Which of 12 crystals that contain zinc has a band gap of 0.46 eV, within 0.07 eV? To answer this, PBE calculations are run in CP2K on one candidate after another. The known values of the mean atomic mass for the candidates are collected in the following table.

<table>
<tr><th>candidate</th><th>structure</th><th>mean atomic mass (u)</th></tr>
<tr><td>ZnSnBi2</td><td>R3m</td><td>150.51</td></tr>
<tr><td>Ca3ZnF8</td><td>Cmmm</td><td>28.13</td></tr>
<tr><td>Mg3Zn2S5</td><td>Immm</td><td>36.40</td></tr>
<tr><td>MgZn3O4</td><td>P3m1</td><td>35.56</td></tr>
<tr><td>Zn2Cd4Te3Se3</td><td>Cm</td><td>100.01</td></tr>
<tr><td>MgZn2Cd2Te5</td><td>C2/m</td><td>101.79</td></tr>
<tr><td>MnZn2CdO4</td><td>P3m1</td><td>45.26</td></tr>
<tr><td>ZnPd2</td><td>Pnma</td><td>92.74</td></tr>
<tr><td>TaZn2</td><td>P6_3/mmc</td><td>103.90</td></tr>
<tr><td>MgZnCd2Se4</td><td>I-4</td><td>78.80</td></tr>
<tr><td>MgZnO2</td><td>P4/nmm</td><td>30.42</td></tr>
<tr><td>Zn2CdSnO4</td><td>Pm</td><td>53.23</td></tr>
</table>

The choice was guided by a trend seen in earlier results for crystals that contain zinc, namely that a higher mean atomic mass mostly comes with a smaller band gap.

1. As a starting point, TaZn2 is calculated, giving a band gap of 0.00 eV.
2. This is too low, so a crystal with a lower mean atomic mass is tried next: Zn2Cd4Te3Se3, whose mean atomic mass is 100.01 u. It gives 0.45 eV.

Since this lies within the tolerance, the crystal in question is the one sought, and the search stops after two runs.